**Search among crystals that contain tantalum for a wanted volume per atom**

Calculations with PBE in VASP were run one candidate at a time to find which of 9 crystals that contain tantalum had a volume per atom of 10.5 Å³, within 0.5 Å³. The table below gives the mean atomic mass of every candidate, which was known beforehand.

```
candidate  structure  mean atomic mass (u)
TaTlO4        P4/mmm                    75
TaPtCl        P4/nmm                   137
Ta2F          P4/mmm                   127
Ti2Ta3N5       P-6m2                    71
Ta4Sb         I4/mmm                   169
TaPb              P1                   194
Ta5Si           I422                   155
TaH4        P4_2/mnm                    37
BaTa2       fluorite                   166
```

Among crystals that contain tantalum, earlier results indicated that the volume per atom was mostly larger where the mean atomic mass was higher. The search was guided by this.

Ta5Si was taken first, and its volume per atom came out at 17.9 Å³. Since the value was too high, the next candidate had a lower mean atomic mass. This was TaTlO4, with a mean atomic mass of 75 u, and it gave 11.6 Å³. The last two results, joined by a straight line, suggested a mean atomic mass of about 61 u. The next run was therefore for Ti2Ta3N5, at 71 u, and gave 10.5 Å³. This crystal met the requirement, and no further candidates were checked.